### A prescribed minimum direct gap for Li4AgBr5 (I4/mmm) and the pressure required to reach it

The aim is to find the pressure that brings the minimum direct gap of Li4AgBr5 (I4/mmm) to 4.10 eV, within 0.01 eV. This is done by a sequence of calculations with r2SCAN+D4 in VASP. The crystal structures had been relaxed beforehand with PBE. The settings open to calculation are restricted to 0, 0.5, 1 and 2 GPa.

The first run, at 0 GPa, gives 4.00 eV. The first run was made at the outermost setting available, and the value it gave lies below the target. Only settings on one side therefore remain, and the next run is made at 1 GPa, which gives 4.10 eV. This value lies within the tolerance of the target, so the search is concluded after two runs.